We searched for the biaxial strain in the (001) plane that brought the density of HfTi3N4 (Cmmm) to 8.05 g/cm³, to within 0.02 g/cm³, using PBEsol calculations in VASP. Only a fixed set of settings was available for the simulations: -1, 0, +1 and +2 %.

The search began at 0 %, which gave 7.95 g/cm³.

The value so far was too low. Since stretching a crystal usually lowers its density, the next run used -1 %, which gave 8.06 g/cm³. That settled it. The result lay within the tolerance, and two runs had been enough.